I want the shear strain between [001] and [110] at which the mean nearest-neighbour distance of AlNi6Cu (P4/mmm) reaches 2.459 Å, within 0.002 Å. I calculate it with MACE-MPA-0 in MACE 0.3.16. Only 0, +1.8, +3.6 and +5.4 % can be computed, so I stay with those.

Starting point 0 %. Result: 2.505 Å. I started at one end of the available settings and the value was too high. Every remaining setting lies on one side. With +1.8 % the value is 2.490 Å. From a straight line through the last two runs: about +5.5 %. Next run at +5.4 %, the closest I can use. Result: 2.458 Å. That is within the tolerance, so I stop here.